Determination of the thickness of a film with (100) faces at which CoCu (C2/m) reaches a specified mean nearest-neighbour distance

The question addressed here is what thickness of a film with (100) faces gives CoCu (C2/m) a mean nearest-neighbour distance of 2.469 Å, within 0.003 Å. It is answered by a sequence of MEAM calculations in LAMMPS. Calculations are available only at the following settings: 4.1, 8.2, 12.3 and 16.5 Å.

The search begins at 4.1 Å, where the result is 2.425 Å.

At the extreme setting used first, the value was too low. This leaves only the settings on one side to be tried. The run at 8.2 Å gives 2.468 Å.

With this result inside the tolerance, the search is complete after two runs.